Goal of this search: a volume per atom of 16.75 Å³ for VMoS4 (P-6m2), with a tolerance of 0.03 Å³. The setting varied is pressure. Calculations use vdW-DF-cx in SIESTA. Each run must use one of the listed settings. These are 0, 0.5, 1, 1.5 and 2 GPa.

At 0 GPa, the first run gives 17.24 Å³.
We know that pressure lowers the volume per atom. The current value is too high. This points to 0.5 GPa as the next setting. The result is 17.04 Å³.
Next comes a linear estimate. The last two runs point to about 1.23 GPa. At 1 GPa, the closest setting, the result is 16.89 Å³.
The linear estimate from the last two runs is 1.47 GPa. Nearest to that is 1.5 GPa, which gives 16.73 Å³.
This is within the tolerance. The search ends.